Tuning the lattice parameter a of Cd2AsCl (R-3m) through the pressure

At which pressure does the lattice parameter a of Cd2AsCl (R-3m) come to 4.155 Å, within 0.006 Å? This is determined here by calculations with PBE, carried out in CP2K. Only the settings 0, 2, 4 and 6 GPa were available for the runs.

At 6 GPa, the first calculation gives a value of 4.026 Å. At this point the result is too low. It is known that pressure usually shortens the lattice parameters. This points the search toward 4 GPa, where the value is 4.061 Å. A straight line through the last two runs reaches the target at about -1.4 GPa. The nearest available setting is 0 GPa, which gives 4.153 Å. The value is close enough to the target, and the search ends after three runs.